Calculations with PBE+D3(BJ) in VASP are used to identify which of 13 crystals that contain tin reaches a minimum direct gap of 1.625 eV, within 0.040 eV. The candidates are treated one at a time. The following table gives the mean nearest-neighbour distance for every candidate, taken from earlier calculations.

| candidate | mean nearest-neighbour distance (Å) |
|---|---|
| SnPbP2 (R3m) | 2.56 |
| CaSnO2 (P4mm) | 2.22 |
| Mg2CdSn5O8 (Pm) | 2.11 |
| PtSn2Se2S4 (P3m1) | 2.56 |
| CaZnSn2O4 (P4mm) | 2.15 |
| GeSn3S8 (P2/m) | 2.51 |
| HfSn3Se4S4 (Pm) | 2.62 |
| Hf2TiSnS8 (P2/m) | 2.49 |
| ZrSnSe2S2 (P-3m1) | 2.64 |
| MgZn2Sn3O6 (Pm) | 2.03 |
| SnCl4 (I4/mmm) | 2.42 |
| SnPbP2 (P3m1) | 2.56 |
| MgSn3O4 (Amm2) | 2.11 |

The choice of candidates is guided by a trend seen in earlier results for crystals that contain tin, in which a larger mean nearest-neighbour distance is mostly accompanied by a smaller minimum direct gap.

Calculated first, Hf2TiSnS8 has a minimum direct gap of 0.560 eV. Too low, then. Moving to a smaller mean nearest-neighbour distance leads to MgZn2Sn3O6 (2.03 Å), for which the calculation returns 1.603 eV. That matches the target of 1.625 eV, so this crystal is the one being looked for.